Among 11 crystals of three elements, one with a minimum direct gap of 4.1 eV, within 0.1 eV, is wanted. The calculations are done with PBE in GPAW, candidate by candidate.

We start from the formation energy of each candidate, which earlier calculations have already provided:

| candidate | structure | formation energy (eV/atom) |
|---|---|---|
| SnC3O8 | P3m1 | -0.73 |
| LuNbO4 | Pmc2_1 | -3.00 |
| KScO2 | R-3m | -2.75 |
| LuYO3 | P6_3/mmc | -3.48 |
| ZrHfO4 | Cmmm | -3.43 |
| In2SeS | Pmn2_1 | -0.50 |
| GaInS3 | R32 | -0.51 |
| MgBeS4 | P2_1/c | -0.65 |
| Na5Ag3O4 | I4/mmm | -0.82 |
| Na4SnS4 | P-42_1c | -0.98 |
| Zn2BrN | P3m1 | -0.17 |

We can narrow the search with a trend seen in earlier results for crystals of three elements: those with a higher formation energy mostly have a smaller minimum direct gap.

The search starts with MgBeS4, which gives 2.1 eV. Since the result is below the target, we look for a lower formation energy. KScO2, at -2.75 eV/atom, gives 4.1 eV. With a result this close to 4.1 eV, this crystal is the answer, found after two runs.